### Finding the shear strain between [1-100] and [11-20] at which ZnCdTe2 (R3m) reaches a target band gap

Calculations with PBEsol in VASP were used to determine the shear strain between [1-100] and [11-20] at which ZnCdTe2 (R3m) attains a band gap of 0.70 eV, within 0.01 eV. Only the settings 0, +1.12, +2.25 and +3.38 % are accessible in the present set of runs.

Our initial setting of +2.25 % gives 0.65 eV.

This is too low. Since one run does not show which direction to take, a second run was made at 0 %, giving 0.71 eV.

No further settings were tried, as this value falls within the tolerance. The search thus required two runs.